### SiC (zinc blende): adjusting strain along [111] under uniaxial stress to reach a required transverse strain

In this example, runs with r2SCAN in GPAW 26.7.0 are made at different settings of strain along [111] under uniaxial stress until the transverse strain of SiC (zinc blende) lies within 0.030 % of 0.317 %. The admissible settings are -3, -1.5, +1.5 and +3 %, and no values between them are computed.

The search starts at +1.5 %. The result there is -0.119 %.

Result so far: too low. Physical basis for the next step: a crystal that is stretched in one direction usually shrinks across it. Next setting: -3 %, giving 0.297 %.

The target is reached within the tolerance after two runs, and the search ends here.